Share of Mg replaced by Cd as a control on the lattice parameter c of MgZnO2 (R3m)

Using PBEsol in GPAW 26.7.0, we look for the share of Mg replaced by Cd that brings the lattice parameter c of MgZnO2 (R3m) to 16.17 Å, allowing a tolerance of 0.08 Å. Calculations are available only at the following settings: 0, 33.3, 66.7 and 100 %.

At 100 %, the initial run returns 16.96 Å.

A value that is too high at the very end of the range leaves only one direction open. The search accordingly moves to 33.3 %, where the result is 16.00 Å.

Since the results at 33.3 % and 100 % bracket the target, we try 66.7 %, which lies between them, and obtain 16.42 Å.

The search ends without a suitable setting. The target, 16.17 Å, falls between the results for 33.3 % and 66.7 %, two adjacent settings, and neither lies within the tolerance. The nearer result is that of 33.3 %, at 16.00 Å. Interpolating linearly between them suggests the target would be reached near 47 %.